### Control of mean nearest-neighbour distance in MoTeS (single layer) by share of S replaced by Se

Using GPAW at the PBEsol level, we search for the share of S replaced by Se at which MoTeS (single layer) attains a mean nearest-neighbour distance of 2.520 Å, to within 0.003 Å. The settings considered here are limited to 0, 25, 50, 75 and 100 %.

At 75 %, the first run returns 2.539 Å. This exceeds the target, and a single run does not indicate the direction of change, so a second run is performed at 25 %, giving 2.513 Å. A straight line through the last two runs reaches the target at approximately 38 %. The nearest available setting, 50 %, gives 2.520 Å. The result agrees with 2.520 Å to within the tolerance, so the search ends here, after three runs in total.